The goal is to find the share of In replaced by Ga that gives InAs (zinc blende) a longitudinal speed of sound of 4.38 km/s, within 0.03 km/s. Calculations with PET-OMAD-S in UPET are used for this. The calculations can only be done at 0, 25, 50, 75 and 100 %.

The first calculation is at 50 %. The result is 4.20 km/s. So far the value is too low. A single run cannot show the direction. The next run is at 100 %. It gives 4.64 km/s. I drew a straight line through the last two results. It meets the target at about 70 %. The nearest setting is 75 %, which gives 4.37 km/s. The result matches 4.38 km/s within the tolerance. So the search stops after three runs.